### Finding the biaxial strain in the (110) plane that gives CdZnS2 (P-4m2) a chosen mean nearest-neighbour distance

For CdZnS2 (P-4m2), we look for the biaxial strain in the (110) plane that gives a mean nearest-neighbour distance of 2.422 Å, to within 0.001 Å. Each run is a PBE calculation in VASP. The choice is restricted to -1, -0.5, 0, +0.5 and +1 %, since these are the only settings at which a run can be made.

Starting at -1 %, we find 2.417 Å. So far the value is too low. Physics gives a clear hint here: stretching a crystal usually moves its atoms apart. Following that hint, we move to -0.5 % and obtain 2.420 Å. A straight line through the last two runs reaches the target at about -0.17 %. The nearest setting available is 0 %, which gives 2.422 Å. This is within the tolerance, and the search ends here after three runs.